Which of the films with (010) faces has the desired electron affinity?

The task is to find, among 13 films with (010) faces, one whose electron affinity equals 3.80 eV to within 0.09 eV. Candidates are calculated one after another with r2SCAN, using VASP 6.6.1. Relaxation of the crystal structures preceded these calculations and was carried out with PBEsol.

The table below lists the candidates together with their band gap, as obtained in earlier calculations.

| candidate | crystal structure | film | band gap (eV) |
|---|---|---|---|
| Li2AgCl3(010) | Immm | 13.1 Å | 3.486 |
| TaInO4(010) | P2/c | 5.8 Å | 3.462 |
| IrSbTe(010) | Pca2_1 | 12.8 Å | 0.550 |
| Si2GeSnC2(010) | Cm | 6.9 Å | 0.377 |
| Ga2AsP(010) | Cm | 11.7 Å | 1.541 |
| Ge3TeSeS(010) | Cm | 7.9 Å | 0.919 |
| Cd2SnO4(010) | Pbam | 14.9 Å | 0.971 |
| InAlN2(010) | – | 12 Å, In at the surface | 1.355 |
| Al2AsP(010) | Pmc2_1 | 6.8 Å | 1.677 |
| ScAlN2(010) | Pmmn | 4.4 Å | 1.957 |
| Ga2HgSe2(010) | C2/m | 3.7 Å | 1.483 |
| Al2GaInSb4(010) | Cm | 8.8 Å | 0.905 |
| ZrS2(010) | P2_1/c | 12.7 Å | 1.047 |

Previous results for films with (010) faces reveal that the band gap and the electron affinity tend to move in opposite directions, those with a larger band gap mostly having a smaller electron affinity. This helps to narrow the search. For IrSbTe(010), the first crystal examined, the result is 4.51 eV. With the value above the target, InAlN2(010) is chosen for its larger band gap of 1.355 eV. Its result is 3.96 eV. The target should lie near a band gap of 1.589 eV, by a straight line through the last two results. Ga2AsP(010) has 1.541 eV, the nearest value left. The calculation gives 3.88 eV. This crystal fulfils the requirement, and no further candidates need to be examined.